I tried to determine the strain along [110] under uniaxial stress at which ZrTi2N3 (I4/mmm) reaches a volume per atom of 10.10 Å³, allowing a deviation of 0.01 Å³. All runs were done with PET-OMAD-S in UPET 0.3.1. The settings available to me were -2.25, -1.5, -0.75 and 0 %, and no others.

I began with a run at -0.75 %, which gave 10.20 Å³. Because stretching a crystal usually gives it more volume, and my value was too high, I tried -2.25 % next and obtained 10.10 Å³. Because this result is within the tolerance of the target, I did not need any further runs.